The task is to find the biaxial strain in the (001) plane that gives Zr2HfTiO8 (C222) a volume per atom of 13.08 Å³. The result may differ from the target by 0.02 Å³. Each run uses PBEsol in Quantum ESPRESSO. We can run calculations at the following settings only: -3, -2, -1 and 0 %.

The search starts at 0 %. The result is 13.40 Å³.

At this point the value is too high. The relevant fact is that stretching a crystal usually gives it more volume. This points to −2 % as the next setting. The run gives 13.18 Å³.

The last two runs define a straight line. That line meets the target at about −2.9 %. The next run is at the nearest available setting, −3 %, and gives 13.07 Å³.

This is within the tolerance of the target. The search stops here.